Which of the 14 films that contain sodium has a surface energy of 0.81 J/m², within 0.06 J/m²? We calculate the surface energy of one candidate after another with r2SCAN in the unnamed plane-wave code.

For reference, the table lists the mean nearest-neighbour distance of each candidate, taken from earlier calculations.

\begin{tabular}{lrrr}
\hline
candidate & crystal structure & film & mean nearest-neighbour distance (Å) \\
\hline
NaBiO3(11-20) & R-3 & 11.2 Å & 2.117 \\
NaBiS2(11-20) & R-3m & 6.1 Å & 2.772 \\
KNa2SbS4(001) & I-42m & 7.8 Å & 2.585 \\
NaAlO2(11-20) & R-3m & 7.2 Å & 1.955 \\
Th3Na(111) & Cu3Au type & 14.3 Å & 3.436 \\
Na2HfZnO4(010) & C2/m & 4.7 Å & 2.041 \\
NaLiCl2(11-20) & R-3m & 11.3 Å & 2.500 \\
NaLi2Sc3N3Cl3(010) & Cm & 15.0 Å & 2.197 \\
KNaSe(110) & half-Heusler & 7.7 Å & 3.043 \\
Na3Ag2Cl5(010) & Immm & 5.5 Å & 2.741 \\
Na3BiO4(100) & I-42m & 7.9 Å & 2.080 \\
NaCrS2(11-20) & R-3m & 3.5 Å & 2.398 \\
NaPb3(111) & Cu3Au type & 16.8 Å & 3.332 \\
Na2In3AgS6(010) & C2/m & 11.3 Å & 2.540 \\
\hline
\end{tabular}

For films that contain sodium, earlier results indicate that the mean nearest-neighbour distance and the surface energy mostly move in opposite directions, with a larger mean nearest-neighbour distance going with a lower surface energy. We let this guide the search.

1. The search starts with NaPb3(111), for which the result is 0.35 J/m².
2. Since the result is below the target, we turn to a crystal with a smaller mean nearest-neighbour distance, namely NaBiS2(11-20) (2.772 Å). It gives 0.71 J/m².
3. Taking the last two results as points on a straight line places the target at a mean nearest-neighbour distance near 2.616 Å. With 2.585 Å, KNa2SbS4(001) is the nearest remaining candidate. It gives 0.22 J/m².
4. Contrary to the rule of thumb, KNa2SbS4(001) takes us further from the target. The mean nearest-neighbour distance evidently does not decide everything, and we go on from here. Since the result is below the target, we turn to a crystal with a smaller mean nearest-neighbour distance, namely Na3BiO4(100) (2.080 Å). It gives 0.82 J/m².

The search is thus finished after four runs, since this crystal is the one we set out to find.